For HfS2 (single layer) I look for the share of S replaced by Se at which the band gap comes to 0.771 eV, within 0.007 eV, using LDA calculations in SIESTA. These values rest on structures that had already been relaxed, using PBEsol rather than the present method. My calculations are limited to the following settings: 0, 16.7, 83.3 and 100 %.

At 16.7 % I obtain 0.887 eV. Too high, then. I do not yet know which way to move, so I try 83.3 %, which gives 0.794 eV.

If the value changed linearly, the target would be reached at about 100 %. The closest available setting is 100 %. It gives 0.776 eV. The result lies within the tolerance of the target, so I am done after three runs.